## Exercise: matching a longitudinal speed of sound within a set of crystals that contain palladium

Suppose a longitudinal speed of sound of 5.085 km/s is required, within 0.040 km/s. Which of 10 crystals that contain palladium provides it? We calculate candidates one at a time, using LAMMPS 22 Jul 2025 with EAM.

From earlier calculations we already have the volume per atom for every candidate:

| candidate | volume per atom (Å³) |
|---|---|
| Fe2Ni9Pd (Cmmm) | 11.4 |
| Fe3Co3Ni3PdPt2 (Pm) | 11.9 |
| Au7Pd (Fm-3m) | 16.7 |
| Co10AgPd3 (Pm) | 12.6 |
| FeCoPd2 (Pmmm) | 13.2 |
| Co10Ag3Pd (Pm) | 12.9 |
| Ni3Pd (P-6m2) | 12.1 |
| Co11Pd3 (P3m1) | 12.1 |
| Fe4Pd (R-3m) | 12.2 |
| NiAg2Pd (Pmmm) | 15.1 |

To guide the choice, we use a trend from earlier results for crystals that contain palladium: those with a larger volume per atom mostly have a lower longitudinal speed of sound.

To start, we take Fe4Pd, which gives 5.558 km/s.

To bring the result down, the search picks a crystal with a larger volume per atom: Co10Ag3Pd (12.9 Å³). It gives 4.981 km/s.

The last two results, joined by a straight line, point to a volume per atom of about 12.8 Å³. Nearest among those left is Co10AgPd3 (12.6 Å³), which yields 5.103 km/s.

Since this crystal meets the target, the search is complete after three runs.